To find which of 9 manganese-doped crystals that contain carbon has a change in volume per atom of -1.30 % within 0.09 %, we run PBEsol calculations in VASP 6.6.1, one candidate at a time. The distance to the site's neighbours of every candidate is already known from earlier calculations. The table below collects these values.

```
candidate  crystal structure                      defect  mean distance to neighbours (Å)
CuCSN                    R3m  Mn-doped, cell of 32 atoms                            1.884
TiTa2C3               I4/mmm  Mn-doped, cell of 30 atoms                            2.159
ZrNbC2                  R-3m  Mn-doped, cell of 28 atoms                            2.189
SiC                   P6_3mc  Mn-doped, cell of 32 atoms                            1.935
HfTa2C3               I4/mmm  Mn-doped, cell of 30 atoms                            2.183
MoC                  WC type  Mn-doped, cell of 36 atoms                            2.127
TiTa2MoC2               P3m1  Mn-doped, cell of 24 atoms                            2.004
Ti2NbAs2C               P3m1  Mn-doped, cell of 24 atoms                            2.440
Re2C                P6_3/mmc  Mn-doped, cell of 24 atoms                            2.068
```

The choice is guided by earlier results for manganese-doped crystals that contain carbon: those whose distance to the site's neighbours is larger mostly have a change in volume per atom that is smaller.

1. First up is Mn-doped MoC, which gives -1.15 %.
2. With the result above the target, we try Mn-doped TiTa2C3, whose distance to the site's neighbours of 2.159 Å is larger. Its result is -0.66 %.
3. Contrary to expectation, Mn-doped TiTa2C3 takes us further from the target. The distance to the site's neighbours is evidently not the whole story, and the search continues. With the result above the target, we try Mn-doped ZrNbC2, whose distance to the site's neighbours of 2.189 Å is larger. Its result is -1.25 %.

So this crystal is the one sought, found in three runs.